**Determination of the biaxial strain in the (0001) plane at which RuRe (P3m1) attains a given volume per atom**

The question to be answered is at which biaxial strain in the (0001) plane the volume per atom of RuRe (P3m1) reaches 14.1 Å³, within 0.1 Å³. It is answered by calculations with PET-OMat-S in UPET. It is assumed that runs are possible at -3, -1.5, 0, +1.5 and +3 % and at no other settings.

At 0 %, the calculation yields 14.4 Å³. The next setting is fixed by the observation that stretching a crystal usually gives it more volume. As the present value is too high, the run is made at −1.5 %. It gives 14.1 Å³. The required value, 14.1 Å³, is reproduced within the tolerance, and the search is concluded.